You wanted to know which of the 11 crystals that contain tungsten has a density of 17.23 g/cm³, within 0.40 g/cm³. Since the density has to be calculated for one candidate at a time, I ran them one after another with r2SCAN in the unnamed plane-wave code.

The mean atomic mass was known beforehand for all candidates, and I have listed it in the table below.

\begin{tabular}{lrr}
\hline
candidate & structure & mean atomic mass (u) \\
\hline
NbNiWMo & F-43m & 107.85 \\
W3Mo & R-3m & 161.87 \\
NbW2Mo3 & C2/m & 124.74 \\
Nb5WSi4 & P4/mmm & 76.07 \\
Ta2WC3 & C2/m & 96.96 \\
W2MoN3 & I4/mmm & 84.28 \\
WTeO6 & Pmma & 50.93 \\
TaWC2 & P-6m2 & 97.20 \\
TiNbAlW & P4mm & 87.90 \\
CuW3 & Cu3Au type & 153.77 \\
HfWO5 & Pm & 63.19 \\
\hline
\end{tabular}

Since earlier results for crystals that contain tungsten show that a higher mean atomic mass mostly comes with a higher density, I let this guide the choice.

I started with WTeO6, whose density came out at 6.29 g/cm³. That is too low, so next I took a crystal with a higher mean atomic mass: CuW3, whose mean atomic mass is 153.77 u. It gave 17.24 g/cm³. That matches 17.23 g/cm³, so this crystal is the one the search was after.